The question here is which of 8 crystals of space group P1 has a band gap of 3.68 eV, within 0.20 eV. We calculate the band gap one candidate at a time, with PBE+D3(BJ) in VASP.

For every candidate the mean atomic mass is known in advance, as shown here.

```json
[
  {"candidate": "H8SO6", "mean atomic mass (u)": 9.1},
  {"candidate": "H18SO8", "mean atomic mass (u)": 6.6},
  {"candidate": "H12C4Cl3", "mean atomic mass (u)": 8.8},
  {"candidate": "MgH16Cl2O8", "mean atomic mass (u)": 8.9},
  {"candidate": "H4CO", "mean atomic mass (u)": 5.3},
  {"candidate": "Mg12Cu", "mean atomic mass (u)": 27.3},
  {"candidate": "MoSe2", "mean atomic mass (u)": 84.6},
  {"candidate": "H5C2Cl", "mean atomic mass (u)": 8.1}
]
```

In earlier results for crystals of space group P1, the band gap was mostly smaller where the mean atomic mass was higher. We use that to pick the next candidate. For H8SO6, the first candidate, we get 3.01 eV. Since we fell short, the next choice is H4CO, with a lower mean atomic mass of 5.3 u. Its result is 4.59 eV. Too high, so we pick a candidate with a higher mean atomic mass. MgH16Cl2O8 has 8.9 u and gives 3.78 eV. That matches 3.68 eV within the tolerance, so this crystal is the one, found after three runs.